Screening of films that contain selenium for a target ionisation energy

This search looked for a crystal among 8 films that contain selenium with an ionisation energy of 2.6 eV, within 0.1 eV. The ionisation energy was computed one candidate at a time, with AM05 in SIESTA 5.4.2. Before these calculations, all structures had been relaxed with PBE. The table below lists the band gap of each candidate, taken from earlier calculations.

```
candidate        crystal structure    film  band gap (eV)
Zn4HgTeSe4(100)               Imm2   8.4 Å            1.4
MgCdSe2(11-20)                P3m1   4.3 Å            2.8
Pb5SeS4(100)                  Immm   8.6 Å            1.3
Mg5TeSe3S(100)                Imm2   8.6 Å            2.2
InCuSe2(110)                 I-42d   4.2 Å            1.4
ZnSe(110)              zinc blende  12.2 Å            1.9
Li3LaSeC(11-20)               P3m1   4.0 Å            0.8
Cd4SeS3(11-20)                P3m1  10.6 Å            1.7
```

Earlier results showed a trend for films that contain selenium: those with a larger band gap mostly had a higher ionisation energy. This guided which candidate was tried.

The first candidate was Zn4HgTeSe4(100), with a calculated ionisation energy of 5.5 eV. The value was too high. The next candidate therefore had a smaller band gap: Li3LaSeC(11-20), with 0.8 eV, which gave 2.6 eV. This matched the target of 2.6 eV, and the search was stopped.